Sought: the share of Zn replaced by Mg that gives Zn2SnO4 (spinel) a band gap of 0.452 eV ± 0.080 eV. Method: PBE. Program: the unnamed code. Calculations are available only at 0, 25, 50, 75 and 100 %.

At 100 %, the calculation yields 1.938 eV. Run 1 was placed at a boundary setting and returned a value above the target. All remaining candidates lie on one side of it. The next run, at 50 %, returned 0.897 eV. The straight line through the previous two results meets the target at roughly 29 %, so the next run is at 25 %, the closest setting available. It gives 0.691 eV. The value moved toward the target without reaching it, so the setting is taken further, to 0 %. Result: 0.432 eV. This meets the target within the tolerance. No further runs were made. An interpolated estimate of the setting for exactly 0.452 eV is 1.9 %.